At which biaxial strain in the (001) plane does the density of GaAs (zinc blende) reach 5.058 g/cm³, within 0.010 g/cm³? Calculations with GFN1-xTB in tblite answer this. The runs are limited to -4.5, -3, -1.5 and 0 %.

The first run, at 0 %, gives 4.986 g/cm³.

So far the result is too low. Since stretching a crystal usually lowers its density, the next run uses -3 %. The result is 5.155 g/cm³.

Drawing a straight line through the last two results gives about -1.3 %. The nearest setting we can use is -1.5 %. There the value is 5.062 g/cm³.

The tolerance is met, so the search ends. It took three runs in total.